### A screen of crystals of space group R3m that contain selenium for a chosen maximum zone-centre phonon frequency without LO shift

Using VASP with r2SCAN+D3(BJ), we calculate the maximum zone-centre phonon frequency without LO shift of 10 crystals of space group R3m that contain selenium one at a time, until one reaches 354.2 cm⁻¹ within 6.0 cm⁻¹.

For each candidate, the mean nearest-neighbour distance from earlier calculations is as follows.

| candidate | mean nearest-neighbour distance (Å) |
|---|---|
| SnSe2 | 2.772 |
| Ga2SeS | 2.393 |
| BiSbSe3 | 2.857 |
| Al2SeS | 2.373 |
| In2TeSe | 2.742 |
| InSe | 2.644 |
| TiSe2 | 2.566 |
| In2SeS | 2.583 |
| MoSe2 | 2.526 |
| NbSe2 | 2.596 |

Guiding the search is a trend seen earlier in crystals of space group R3m that contain selenium, whose members with a larger mean nearest-neighbour distance mostly show a lower maximum zone-centre phonon frequency without LO shift.

The first candidate is NbSe2, with a maximum zone-centre phonon frequency without LO shift of 284.8 cm⁻¹. Since the result falls short, the next pick has a smaller mean nearest-neighbour distance: MoSe2 at 2.526 Å, yielding 353.8 cm⁻¹. With this result, the crystal that was looked for is found after two runs.